Target lattice parameter c for CdCN2 (R-3m) and the share of Cd replaced by Hg that yields it

Question: at which share of Cd replaced by Hg does the lattice parameter c of CdCN2 (R-3m) reach 5.2571 Å, within 0.0020 Å? Calculations with PBEsol in GPAW 26.7.0 answer it. Runs are available only at 0, 33.3, 66.7 and 100 %.

At 0 %, the first run gives 5.2411 Å. The first run used the setting at the end of the range, and its value was too low. Only settings on one side remain. The next run uses 66.7 % and gives 5.2678 Å. The last two runs, joined by a straight line, point to about 40 %. The closest available setting is 33.3 %, which gives 5.2561 Å. This is within the tolerance. The search ends.